Among 9 crystals that contain selenium, we look for a band gap of 1.26 eV within 0.20 eV. Candidates are run one after another, with PBE+D3(BJ) in CP2K 2026.2. Before the calculations, the structures were relaxed with LDA. Each candidate's mean atomic mass is given here:

```
candidate           mean atomic mass (u)
Cs2CdSe2O6 (R-3m)                  57.47
Cs2Cd2Sb2SeS5 (Cm)                 81.12
Hg2TeSe (P3m1)                    151.94
Rb2CdSe2O6 (R-3m)                  48.84
Al2CdSe4 (spinel)                  68.89
Cs2Hg2Sb2SeS5 (Cm)                 95.82
Cs2Zn2Sb2SeS5 (Cm)                 73.28
Hg4Te3Se (P-43m)                  158.02
Al4Cd2Se7S (R3m)                   65.54
```

For crystals that contain selenium, those with a higher mean atomic mass mostly have a smaller band gap. We use this to choose the next candidate.

We start with Rb2CdSe2O6, which gives 4.19 eV. Too high. Next is Hg2TeSe, whose mean atomic mass is higher, at 151.94 u. The result is 0.00 eV. The value is below the target. We move to a lower mean atomic mass and try Cs2Hg2Sb2SeS5 (95.82 u), which gives 1.15 eV. This crystal is the one we were looking for.